Using GPAW 26.7.0 with PW91, I searched for the biaxial strain in its plane at which the mean nearest-neighbour distance of FeI2 (single layer) comes to 2.8451 Å, within 0.0030 Å. For this check, the available settings are -2.4, -1.2, 0, +1.2 and +2.4 %, so the answer has to come from one of those.

Run 1 at 0 % comes out at 2.8306 Å.

The value so far is too low. Since stretching a crystal usually moves its atoms apart, the next run goes to +1.2 %, which gives 2.8434 Å. That meets the target of 2.8451 Å within the tolerance. The search is finished.